For ZnCdSe2 (Cm), the thickness of a film with (010) faces is sought at which the minimum direct gap equals 2.392 eV to within 0.040 eV. The minimum direct gap is calculated with PBEsol using GPAW. No settings other than 4.1, 6.2, 8.3 and 10.3 Å could be computed in this series.

Starting at 8.3 Å, the calculation yielded 1.728 eV. The value falls short of the target, and one run alone does not indicate the direction. A second run at 6.2 Å gave 1.904 eV. The change was in the right direction but insufficient, so the setting was moved further, to 4.1 Å. It gave 2.382 eV. The result agrees with the target of 2.392 eV within the tolerance, so no further runs are needed. The search took three runs.